Calculations with SevenNet-l3i5, run in SevenNet 0.13.0, are used to find the strain along [100] under uniaxial stress that brings the volume per atom of Cu2SnS3 (Cm) to 20.594 Å³, allowing 0.010 Å³ either way. Only certain settings are open to the calculations here, namely -2, -1, 0, +1 and +2 %.

The first run, at +2 %, gives 20.761 Å³. At this point the value is too high. It is well established that stretching a crystal usually gives it more volume, so +1 % is the sensible next step. It gives 20.706 Å³.

A straight line through the last two runs reaches the target at about -1.0 %. The nearest available setting is -1 %, which gives 20.589 Å³. That lies within the tolerance, and no further runs are needed.

The table that follows brings together every run mentioned so far, in the order in which it was made.

```
strain (%)  volume per atom (Å³)
2                         20.761
1                         20.706
-1                        20.589
```